Finding the biaxial strain in the (001) plane that gives LiLaPbP2 (Pmmm) a chosen volume per atom

What biaxial strain in the (001) plane gives LiLaPbP2 (Pmmm) a volume per atom of 21.455 Å³, within 0.040 Å³? PBE calculations in GPAW provide the answer. The choice is limited to -2.25, -1.5, -0.75 and 0 %, since runs are possible only there.

The first result, at 0 %, is 22.208 Å³. -1.5 % comes next and gives 21.719 Å³. It was chosen because the value so far is too high and stretching a crystal usually gives it more volume.

A straight line through the last two runs reaches the target at about -2.31 %. The nearest available setting, -2.25 %, gives 21.480 Å³. This meets the target of 21.455 Å³ within the tolerance after three runs.